This memo describes a search for the biaxial strain in the (0001) plane at which MgZn2O3 (P-3m1) has a maximum zone-centre phonon frequency without LO shift of 529.08 cm⁻¹, with a tolerance of 2.00 cm⁻¹. The calculations use PBEsol in VASP. Only the following settings can be evaluated: 0, +1.5, +3 and +4.5 %.

The first run, at 0 %, gives 560.02 cm⁻¹. With the first run at the limit of the range giving too high a value, the remaining settings all lie on one side of it. Of these, +1.5 % is taken next. The result is 544.94 cm⁻¹.

A linear estimate from the last two runs places the target near +3.1 %. The run is therefore made at +3 %, the closest available setting, and gives 529.94 cm⁻¹. This satisfies the tolerance, and the search is concluded.